## TiSe3 (P2_1/m): the share of Se replaced by Te required for a given density of states near the Fermi level

Calculations with r2SCAN+D3(BJ) in GPAW were used to find the share of Se replaced by Te at which TiSe3 (P2_1/m) has a density of states near the Fermi level of 0.254 states/eV per atom, within 0.005 states/eV per atom. The settings at which runs are possible are limited to 33.3, 50, 83.3 and 100 %.

A first run was made at 100 % and gave 0.332 states/eV per atom. Since the first run already used an extreme setting and its value came out too high, the search could only continue in one direction. The next run was made at 50 %, which gave 0.252 states/eV per atom. This lies within the tolerance, and the search was stopped after two runs.